Search over biaxial strain in the (0001) plane for NaNbO3 (R-3). Goal: band gap 4.568 eV ± 0.010 eV. Each run uses r2SCAN in the unnamed code. The available settings are limited to -2, -1, 0, +1 and +2 %.

Run 1 at +1 % yields 4.506 eV. The value is too low, and one run does not show the direction. A second run at 0 % gives 4.573 eV. This is within tolerance. The search ends.